The question is at which biaxial strain in the (110) plane the density of Al3GaIn2P6 (P-4m2) reaches 3.586 g/cm³, within 0.006 g/cm³. I answered it with calculations using PET-OMat-S in UPET. The available runs are at -3, -2, -1 and 0 %, and computing at any other setting was not possible.

I began at 0 % and got 3.472 g/cm³.

Here the physics helps: stretching a crystal usually lowers its density. With the current value too low, the search moves to -2 %, giving 3.546 g/cm³.

Linearly, the last two runs point to about -3.1 %. I used -3 %, the nearest setting, and got 3.587 g/cm³.

With that, the target is met within tolerance and no further runs are needed.